In this protocol the density of states near the Fermi level of 16 crystals of three elements is calculated one crystal after the other with PBEsol+D3 in GPAW until one of them reaches 0.339 states/eV per atom within 0.020 states/eV per atom. The geometries entering the calculations had been obtained earlier by relaxation with PBE. The following table lists the mean atomic mass of each candidate, which is already known.

\begin{tabular}{lrr}
\hline
candidate & structure & mean atomic mass (u) \\
\hline
AlInBi2 & Pmmm & 140 \\
InAlSb2 & Pmm2 & 96 \\
Cu3AuSn4 & P2/m & 108 \\
Mg3Cu3Sb4 & P-43m & 75 \\
LiBiS3 & R-3c & 62 \\
InCuO2 & P4mm & 53 \\
Si3GeC6 & Cm & 23 \\
Ge2Sn3C & I-4m2 & 86 \\
Ga4AsN3 & Pmm2 & 49 \\
Ga2PN & P3m1 & 46 \\
AlCu2Ag & Cmmm & 65 \\
Cd2AsCl & R-3m & 84 \\
LaHgTe2 & R-3m & 149 \\
InAgO2 & P4/mmm & 64 \\
Cd2BiCl & R-3m & 117 \\
LaZn2Si2 & Imm2 & 65 \\
\hline
\end{tabular}

The choice of candidate follows a trend seen in earlier results for crystals of three elements: where the mean atomic mass is higher, the density of states near the Fermi level is mostly higher as well.

1. For Si3GeC6, with which the search opens, the result is 0.163 states/eV per atom.
2. The result is below the target, so we continue with Ga4AsN3, a candidate with a higher mean atomic mass (49 u), and obtain 0.087 states/eV per atom.
3. The result for Ga4AsN3 moved away from the target, contrary to the rule of thumb, so the mean atomic mass is evidently not the only factor. The search continues nonetheless. Because the last result is too low, we move to Ge2Sn3C, whose mean atomic mass of 86 u is higher. The calculation yields 0.189 states/eV per atom.
4. By a straight line through the last two results, the target lies near a mean atomic mass of 140 u. AlInBi2 comes closest among the rest (140 u) and gives 0.444 states/eV per atom.
5. From the last two results on a straight line, the target lies at about 118 u in mean atomic mass. The run on Cd2BiCl (117 u) gives 0.332 states/eV per atom.

That agrees with the target of 0.339 states/eV per atom closely enough, so this is the crystal in question, and the search stops.